Searching crystals of two elements for a target effective hole mass

Among 10 crystals of two elements, the aim is to find one with an effective hole mass of 2.458 mₑ, within 0.090 mₑ, by calculating the effective hole mass with r2SCAN+rVV10 in VASP 6.6.1 for one candidate after another. All structures had first been relaxed with r2SCAN.

The minimum direct gap of each candidate is known from earlier calculations and is listed below.

| candidate | structure | minimum direct gap (eV) |
|---|---|---|
| TiC | P6_3mc | 0.65 |
| Nb2O5 | Pmmn | 3.37 |
| HfO2 | P2_1/c | 4.65 |
| SiO2 | rutile | 6.46 |
| ZrC | P6_3mc | 0.97 |
| Al2O3 | R-3c | 7.13 |
| Ta2O5 | C2/c | 3.79 |
| Ta2O5 | Pmm2 | 3.13 |
| Sr3Sb4 | Fdd2 | 0.69 |
| SnC | P6_3mc | 1.02 |

For crystals of two elements, earlier results indicate that the effective hole mass is mostly larger where the minimum direct gap is larger. The search uses this as a guide.

Calculated first, TiC gives 0.274 mₑ.

With the result below the target, HfO2 is chosen for its larger minimum direct gap of 4.65 eV. It gives 2.509 mₑ.

The crystal thus meets the target within the tolerance, and the search ended.